Candidates from crystals of three elements for a required maximum zone-centre phonon frequency without LO shift

Search over 8 crystals of three elements for a maximum zone-centre phonon frequency without LO shift of 264.2 cm⁻¹, to within 20.0 cm⁻¹. Calculations: PET-OMat-S in UPET, one crystal at a time.

Previously calculated volume per atom per candidate:

| candidate | structure | volume per atom (Å³) |
|---|---|---|
| TiCrS4 | Cmmm | 18.63 |
| ZnGeTe2 | P4/mmm | 25.51 |
| GdAlCu | P6_3/mmc | 20.32 |
| YPdC2 | Amm2 | 13.78 |
| Hf3Ta2Si | P6_3/mmc | 20.13 |
| SrNb2C2 | P2/m | 17.61 |
| Ga5Sb4As | Cm | 28.69 |
| CsAu2Br3 | Cmcm | 36.66 |

Past results for crystals of three elements: where the volume per atom is larger, the maximum zone-centre phonon frequency without LO shift is mostly lower. Choosing candidates on that basis.

Began with Ga5Sb4As and got 231.5 cm⁻¹. Result below target. Next candidate GdAlCu, whose volume per atom of 20.32 Å³ is smaller. It gives 275.3 cm⁻¹. This is the crystal sought (target 264.2 cm⁻¹). Search stopped after two runs.